For MoSi2 (I4/mmm), the pressure is sought that brings the mean nearest-neighbour distance to 2.599 Å, within 0.001 Å, using SevenNet-l3i5 calculations in SevenNet 0.13.0. The accessible settings are limited to 0, 1.5, 3 and 6 GPa.

Run one, at 0 GPa: 2.605 Å. The value so far is too high. Since pressure usually brings the atoms closer together, the next run uses 3 GPa, which gives 2.594 Å. Drawing a straight line through the last two points puts the target near 1.6 GPa. At 1.5 GPa, the nearest available setting, the value is 2.599 Å. The value falls within the tolerance, and no further runs are needed.